Using PBEsol in VASP, I went through 12 silver-doped crystals that contain oxygen one at a time to find one with a change in volume per atom of 2.21 %, allowing 0.20 %. The distance to the site's neighbours of each candidate was already known from earlier calculations:

```
candidate   crystal structure                                                                defect  mean distance to neighbours (Å)
MgZnO2                 Pmn2_1     Ag-doped, +1% biaxial strain in the (001) plane, cell of 32 atoms                            2.202
HfSiO4                   Cmmm                                            Ag-doped, cell of 24 atoms                            2.125
SiGeO4                   Cmmm  Ag-doped, −2.25% biaxial strain in the (001) plane, cell of 24 atoms                            1.979
MgZnGeSnO6                 R3                                            Ag-doped, cell of 40 atoms                            2.248
MgScGaO4                  R3m                                            Ag-doped, cell of 28 atoms                            2.172
Si3GeO8                  Cmmm                                            Ag-doped, cell of 48 atoms                            1.987
Ba6Ni5O15                 R32                                            Ag-doped, cell of 26 atoms                            2.144
ZnSnO3                    R3c                                            Ag-doped, cell of 40 atoms                            2.178
MgZn2CdO4                Amm2                                            Ag-doped, cell of 32 atoms                            2.203
Be3CdO4                    Pm                                            Ag-doped, cell of 32 atoms                            2.201
Mg3Zn5O8                 P3m1                                            Ag-doped, cell of 48 atoms                            2.213
ZnAlGaO4                 Imma                                            Ag-doped, cell of 28 atoms                            2.102
```

For silver-doped crystals that contain oxygen, a larger distance to the site's neighbours had mostly gone with a smaller change in volume per atom in earlier results. I chose candidates with that in mind.

I started with Ag-doped MgZnO2, which gave 1.63 %.

Since the value was too low, I went for Ag-doped MgScGaO4, with a smaller distance to the site's neighbours of 2.172 Å. It came out at 2.15 %.

The result was within the tolerance, so the search among the crystals ended here after two runs.